## K3Sb (P6_3/mmc): dependence of the minimum direct gap on pressure

Target: a minimum direct gap of 0.956 eV (tolerance 0.020 eV) for K3Sb (P6_3/mmc), adjusted through the pressure. Method: r2SCAN, GPAW. Calculations are available only at 0, 1, 2 and 4 GPa.

The initial calculation at 0 GPa yields 0.829 eV.
An end setting was used first and its value is too low. Only one side is left to search, and 1 GPa comes next, with 0.948 eV.
The result agrees with the target of 0.956 eV within the tolerance, so no further runs were made.